# Screening crystals of space group P3m1 for a given maximum zone-centre phonon frequency without LO shift

Calculations with AM05 in SIESTA search 13 crystals of space group P3m1 for a maximum zone-centre phonon frequency without LO shift of 144 cm⁻¹, within 30 cm⁻¹. One candidate is calculated at a time.

Earlier calculations give the volume per atom of each candidate. The table below lists them.

```
candidate    volume per atom (Å³)
MgZn3O4                      12.0
MgCd3Te2Se2                  31.4
GaBN2                         8.6
Zn2HgS3                      21.8
ScBN2                        10.0
CdCuS2                       20.8
MgGeN2                       12.3
Hg2TeSe                      33.1
ZnCdO2                       14.0
InBN2                        10.5
ZnSiN2                       10.5
Zn6Se5S                      22.0
MgSiSb2                      31.2
```

The search was guided by earlier results for crystals of space group P3m1. In these, the maximum zone-centre phonon frequency without LO shift is mostly lower where the volume per atom is larger.

The first calculation, for CdCuS2, gives 317 cm⁻¹.

This exceeds the target. Zn6Se5S is chosen next, since its volume per atom of 22.0 Å³ is larger. The result is 339 cm⁻¹.

For Zn6Se5S, the value went the wrong way. So the volume per atom alone does not decide the result. The search goes on. To bring the value down, the next candidate is MgSiSb2, with a larger volume per atom of 31.2 Å³. It gives 352 cm⁻¹.

The value for MgSiSb2 moved away from the target, against expectation. The volume per atom is therefore not the whole story. The search goes on. Since the result is too high, we turn to a larger volume per atom and take Hg2TeSe (33.1 Å³). It gives 162 cm⁻¹.

The crystal meets the condition. The search took four runs.